### Crystals of space group C2 that contain carbon with a given effective electron mass

Among 9 crystals of space group C2 that contain carbon, one with an effective electron mass of 0.11 mₑ within 0.02 mₑ is sought. PBE calculations in GPAW treat one candidate at a time. Known band gap of the candidates, from earlier calculations:

```json
[
  {"candidate": "Ge2CO6", "band gap (eV)": 3.4},
  {"candidate": "NaLiC2", "band gap (eV)": 3.5},
  {"candidate": "SiSn2CO8", "band gap (eV)": 2.4},
  {"candidate": "Si3Pb2C5", "band gap (eV)": 1.7},
  {"candidate": "Ge3Pb2C5", "band gap (eV)": 1.0},
  {"candidate": "Si2SnCO8", "band gap (eV)": 3.0},
  {"candidate": "Si3CO8", "band gap (eV)": 5.8},
  {"candidate": "Si4GeSn2CO16", "band gap (eV)": 3.2},
  {"candidate": "SiGe7Sn2C10", "band gap (eV)": 1.4}
]
```

In earlier results for crystals of space group C2 that contain carbon, those whose band gap is larger mostly have a larger effective electron mass. The selection follows this rule, restricted to crystals of space group C2 that contain carbon.

The first candidate is SiGe7Sn2C10, with an effective electron mass of 0.35 mₑ. The next candidate, Ge3Pb2C5, has a smaller band gap of 1.0 eV and gives 0.11 mₑ. With this result the crystal meets the target of 0.11 mₑ, after two runs in all.